This entry tracks a search for the share of Al replaced by Ga that brings the mean nearest-neighbour distance of AlN (wurtzite) to 1.96 Å, within 0.01 Å, using MACE-MPA-0 calculations in MACE. Bear in mind that we can only look at 0, 33.3, 66.7, 83.3 and 100 %, since those are the settings for which runs can be done here.

At 66.7 %, the starting point, the result is 1.92 Å. Too low so far, and one point is not enough to choose a direction. The second run, at 100 %, gives 1.96 Å. That meets the target within the tolerance, which ends the search after two runs.